Question: at which strain along [100] under uniaxial stress does Fe (I4/mmm) reach a transverse strain of 0.28 %, to within 0.03 %? The answer comes from PBE calculations run in VASP. Runs exist for -1.6, -0.8, +0.8 and +1.6 % and for no other settings.

The search begins at +1.6 %, with a result of -0.26 %.
The value so far is too low. Since a crystal that is stretched in one direction usually shrinks across it, the next setting to try is +0.8 %, which gives -0.13 %.
Going by a straight line through the last two runs, the target should be at about -1.72 %. Running at the nearest setting, -1.6 %, gives 0.28 %.
It is within the tolerance, so the search is done after three runs.